## Biaxial strain in the (0001) plane as a route to a target density in WTeSe (P3m1)

Which biaxial strain in the (0001) plane gives WTeSe (P3m1) a density of 9.962 g/cm³, within 0.030 g/cm³, is determined here by calculations with rev-vdW-DF2 in VASP. Runs could be performed at -3.6, -2.4, -1.2 and 0 % and at no other settings.

A first calculation at -2.4 % gives 9.784 g/cm³.

The value so far was too low. Since stretching a crystal usually lowers its density, the next run moved to -3.6 %, which gave 9.973 g/cm³.

The result falls within the tolerance, which concluded the search.

Between the runs, interpolation gives about -3.53 % as the point where 9.962 g/cm³ is reached exactly.